Calculations with PBEsol in the unnamed code determine the pressure at which the lattice parameter a of Nb4Se3S (P-6m2) comes to 6.55 Å, within 0.01 Å. The accessible settings are limited to 0, 5, 10 and 15 GPa.

At 10 GPa, the first result is 6.61 Å.

The value so far is too high. Since pressure usually shortens the lattice parameters, the next setting is 15 GPa, which gives 6.55 Å.

The result is within the tolerance, so the search stops here, after two runs.